Calculations with PBEsol in VASP 6.6.1 locate the thickness of a film with (110) faces at which the surface energy of RuSi (CsCl type) comes to 1.95 J/m², accepting a deviation of 0.01 J/m². We compute this quantity only at 6.2, 8.2, 10.3 and 12.4 Å.

The search begins at 10.3 Å, which yields 1.93 J/m².
Being too low, this result needs a second run to indicate the direction. At 6.2 Å, we obtain 1.99 J/m².
With the target between the values at 6.2 Å and 10.3 Å, the next run goes to 8.2 Å. It yields 1.95 J/m².
With this value inside the tolerance around the target of 1.95 J/m², the search concludes.